**Biaxial strain in the (0001) plane needed for a chosen density in ZrVCN (P3m1)**

This search uses PBEsol in VASP to find out at which biaxial strain in the (0001) plane the density of ZrVCN (P3m1) comes to 6.43 g/cm³, within 0.01 g/cm³. Runs can be done only at 0, +0.5, +1 and +1.5 %, and at no other settings.

At 0 %, the first result is 6.59 g/cm³. The value so far is too high. Since stretching a crystal usually lowers its density, the next run uses +1 %, which gives 6.48 g/cm³. The last two runs, joined by a straight line, suggest about +1.45 %. At +1.5 %, the nearest setting on offer, the result is 6.43 g/cm³. This is close enough to 6.43 g/cm³, and the search ends.